To find which of 12 films with (001) faces reaches an ionisation energy of 7.60 eV (within 0.20 eV), I calculated candidates one after the other using PBEsol in VASP 6.6.1.

From calculations done before, the band gap of each candidate is as follows:

\begin{tabular}{lrrr}
\hline
candidate & crystal structure & film & band gap (eV) \\
\hline
SiN2(001) & Pa-3 & 11.1 Å & 3.29 \\
TaAlO4(001) & P2/c & 4.9 Å & 2.68 \\
SiGeO4(001) & C2 & 6.3 Å & 3.01 \\
ZrO2(001) & I4\_1/amd & 8.0 Å & 3.27 \\
TaAlSeO3(001) & – & 10 Å, Se at the surface & 1.17 \\
NaClO4(001) & Cmcm & 10.7 Å & 5.52 \\
YN(001) & rock salt & 9.7 Å & 0.15 \\
Li9BiSb2(001) & Immm & 13.9 Å & 0.79 \\
MgS(001) & – & 10 Å, Mg at the surface & 2.89 \\
ZnS(001) & P4\_2/mnm & 11.4 Å & 2.43 \\
MgSnS2(001) & – & 10 Å, Sn at the surface & 0.62 \\
Cs2AgAuCl4(001) & – & 11 Å, Au at the surface & 1.53 \\
\hline
\end{tabular}

For films with (001) faces, previous results suggest that the band gap and the ionisation energy mostly rise together. Candidates with a larger band gap should therefore have a higher ionisation energy, and I chose on that basis.

Starting with Cs2AgAuCl4(001), I got an ionisation energy of 5.23 eV. The value was below the target. Going to a larger band gap meant SiN2(001), at 3.29 eV, which gave 5.87 eV. To bring the value up, I chose NaClO4(001), with a larger band gap of 5.52 eV, and it gave 7.60 eV. Since this is within the tolerance, this crystal is the answer, found after three runs.